The mean nearest-neighbour distance of Al2NiRu (P4/mmm) should come to 2.597 Å (tolerance 0.004 Å). The biaxial strain in the (001) plane is varied, and each setting is calculated with PBE in Quantum ESPRESSO. We can set up runs at -3, -1.5, 0, +1.5 and +3 % and at no other setting.

At 0 % the result is 2.560 Å. Current value too low. As stretching a crystal usually moves its atoms apart, +3 % is the setting to try now. It gives 2.595 Å. That is within the tolerance of the target, so the search stops here.